## Searching crystals that contain aluminium for a wanted heat capacity at 300 K

This search covers 11 crystals that contain aluminium. The target is a heat capacity at 300 K of 23.91 J/(K·mol of atoms), within 0.30 J/(K·mol of atoms). We run PBEsol in VASP 6.6.1 for one candidate at a time.

We already know the mean atomic mass of all candidates. The table gives it.

```
candidate          mean atomic mass (u)
AlGa2InP4 (I-42m)                  50.6
AlB3P4 (P3m1)                      22.9
Al4RhIr3 (Im-3m)                   98.4
Al2BSb3 (P3m1)                     71.7
ScAlN2 (P-4m2)                     25.0
Al2RhIr (P4/mmm)                   87.3
Al3PN2 (I-4m2)                     23.3
Al3GaAu2 (Pn-3m)                   90.8
Al3InP4 (P-4m2)                    40.0
Al2CuRh (P4/mmm)                   55.1
Al3InN4 (Cm)                       31.5
```

Earlier results for crystals that contain aluminium show a pattern. Those with a higher mean atomic mass mostly have a higher heat capacity at 300 K. This guides our choice.

1. Candidate 1 is AlGa2InP4. We get a heat capacity at 300 K of 21.79 J/(K·mol of atoms).
2. This falls short. We try Al2BSb3, with a higher mean atomic mass of 71.7 u. It gives 22.10 J/(K·mol of atoms).
3. Too low. We move to a higher mean atomic mass and choose Al3GaAu2, whose mean atomic mass is 90.8 u. The result is 23.76 J/(K·mol of atoms).

This is the crystal we were looking for.